### Search over biaxial strain in the (010) plane for the volume per atom of SrBiIO2 (Cmcm)

At which biaxial strain in the (010) plane does SrBiIO2 (Cmcm) have a volume per atom of 22.760 Å³? Tolerance 0.020 Å³. Runs use PBEsol in SIESTA 5.4.2. Settings are limited to -1, -0.5, 0, +0.5 and +1 %. Other values cannot be run.

Run 1, at 0 %, gives 22.884 Å³. -0.5 % is next, because stretching a crystal usually gives it more volume and the value so far is too high. It gives 22.767 Å³. Close enough to 22.760 Å³. Search done after two runs.